This search looks for the biaxial strain in the (0001) plane that gives Al2SbP (R3m) a strain normal to the plane of −0.925 %, within 0.100 %. Each run is a calculation with PBE in SIESTA. The calculations could be run only at -2, -1, +1 and +2 %.

We start at −2 %. The result is 0.985 %. The result is too high. Basic physics says that a crystal that is stretched in a plane usually gets thinner across it. This makes +1 % the sensible next setting. It returns −0.471 %. By a linear estimate, the target lies near +1.9 %. The next run uses the closest setting, +2 %. It returns −0.931 %. It lies within the tolerance of the target. No further run is needed.